# Selecting from crystals of space group Pmm2 by density

The density is to be 7.563 g/cm³, within 0.200 g/cm³, for one of 14 crystals of space group Pmm2. Candidates are calculated singly with MACE-MPA-0, using MACE.

Each candidate's mean atomic mass is already available and is listed here.

```
candidate,mean atomic mass (u)
CaMgAsI,67
KNb2BiO6,53
TaWC2,97
TiNbV2Si8,39
Mg2Hg2Te3Se,114
Ti4TeO7,36
Zr3HfTi4Si8,54
CuPd3Sn2Bi2,130
ScTaAlGa,81
Ca2TiRuO6,33
Zr4Hf3Pb,138
CrW2MoO12,44
NaLiCdSiO4,29
TiTaAl3Co3,61
```

Earlier results for crystals of space group Pmm2 show that those with a higher mean atomic mass mostly have a higher density. This guides the choice.

Starting with Zr4Hf3Pb, the calculated density is 9.933 g/cm³. Above target, so the next candidate has a lower mean atomic mass. This is TaWC2, at 97 u, giving 14.912 g/cm³. TaWC2 does not follow the rule of thumb: its result lies further from the target. Other factors besides the mean atomic mass matter, and we continue. Since the value exceeds the target, we choose a lower mean atomic mass: NaLiCdSiO4 (29 u), which gives 4.328 g/cm³. From the last two results, a straight line places the target at about 50 u in mean atomic mass. We take KNb2BiO6 (53 u) and obtain 6.330 g/cm³. A linear estimate from the last two results gives a mean atomic mass of roughly 68 u. The closest remaining candidate is CaMgAsI, at 67 u, which gives 3.022 g/cm³. The result for CaMgAsI moved away from the target, against the rule of thumb, so the mean atomic mass is not all that counts. The search continues. Since the value falls short of the target, we choose a higher mean atomic mass: ScTaAlGa (81 u), which gives 7.751 g/cm³. ScTaAlGa meets the target with 7.751 g/cm³, after six runs.